Adjusting pressure to reach a target volume per atom in GeSn2C (Pmn2_1)

The task is to find the pressure that brings the volume per atom of GeSn2C (Pmn2_1) to 20.161 Å³ within 0.030 Å³. To this end, calculations were performed with LDA in CP2K. Only the settings 0, 1, 2 and 3 GPa are open to calculation in the present work.

The initial run was made at 3 GPa and produced 19.744 Å³. Because pressure lowers the volume per atom, a value that is too low indicates which side of the range to pursue. The run at 1 GPa was chosen on that basis and yields 20.168 Å³. The result is within the tolerance, so no further runs are required.